# Strain along [100] under uniaxial stress as a control on the volume per atom of Nb2Cr2CN (P4mm)

The question here concerns Nb2Cr2CN (P4mm): for what strain along [100] under uniaxial stress is its volume per atom equal to 11.25 Å³, within 0.01 Å³? I address it with PET-OMAD-S, as implemented in UPET 0.3.1. Calculations are available only at the following settings: -3, -1.5, 0, +1.5 and +3 %.

I started the search at 0 %, where the value comes out as 11.14 Å³. The value so far is too low. Since stretching a crystal usually gives it more volume, I move to +1.5 %, which gives 11.19 Å³. A linear estimate from the last two results places the target near +3.3 %. I therefore ran at +3 %, the closest setting available, which gives 11.25 Å³. This meets the target of 11.25 Å³ within the tolerance, which concludes the search.

All of the runs discussed so far appear in the table that follows, in the order in which I performed them.

| strain (%) | volume per atom (Å³) |
|---|---|
| 0 | 11.14 |
| 1.5 | 11.19 |
| 3 | 11.25 |